We screen 16 crystals that contain aluminium for a formation energy of −0.3556 eV/atom, within 0.0400 eV/atom, calculating one candidate after another with PBE in the unnamed plane-wave code. Earlier calculations provide the mean nearest-neighbour distances below for the candidates.

```
candidate,mean nearest-neighbour distance (Å)
AlCu3 (Pmmn),2.583
AlGa7As6N2 (R3m),2.286
Al2CuMo2 (I4mm),2.671
YScAl2O6 (I-42m),1.953
TaAl2Ni (I4/mmm),2.687
ScAlIn2N4 (P2/c),2.175
Al2AsP (C2),2.414
AlGaIn2Sb4 (Cm),2.737
InAlSb2 (P-4m2),2.750
Al5Ni4Cu (C2/m),2.428
AlFe6PN2 (I-42m),1.986
Al2Ga6PN7 (Cm),1.967
AlGaSbAs (R3m),2.541
GaAlSb2 (C2/m),2.860
AlGa3Co4 (Im-3m),2.489
LaTa2AlS8 (Cm),2.342
```

For crystals that contain aluminium, earlier results show mean nearest-neighbour distances and formation energies rising together in most cases, and the choice of candidates follows this.

We start with Al2AsP, which gives −0.5577 eV/atom.

The result is too low. Next is AlGa3Co4, whose mean nearest-neighbour distance is larger (2.489 Å), giving −0.3404 eV/atom.

This lies within tolerance, so this crystal is the one sought.